Which of 10 crystals of space group I-4m2 has a minimum direct gap of 1.337 eV, within 0.060 eV? To answer this, the candidates are calculated one at a time with PBEsol in VASP 6.6.1. The structures used here come from an earlier relaxation with PBE. The table below lists the mean atomic mass of each candidate. These values are already known.

```
candidate  mean atomic mass (u)
AlGa4P5                      46
HfSi2GeO8                    36
AlGa4N5                      38
AlGa4As5                     68
Cd3Te2S                     104
Si4Ge5Sn                     59
LaTa2AgO7                    66
Sc2GeTe4                     96
Al3AsP2                      36
Al5BiSb4                     83
```

Earlier results for crystals of space group I-4m2 show that those with a higher mean atomic mass mostly have a smaller minimum direct gap. This guides the choice. The first candidate is Sc2GeTe4. Its minimum direct gap comes out as 0.181 eV. This lies below the target. A crystal with a lower mean atomic mass is tried next: AlGa4P5, at 46 u. The result is 1.498 eV. A straight line through the last two results puts the target at a mean atomic mass of about 52 u. Of the candidates left, Si4Ge5Sn comes nearest, at 59 u. It gives 0.199 eV. The wanted mean atomic mass lies between 46 u and 59 u, judging by the results and the rule that guided the search. No untried candidate falls in this range. The search therefore ends here, after three runs. The closest value was 1.498 eV, for AlGa4P5.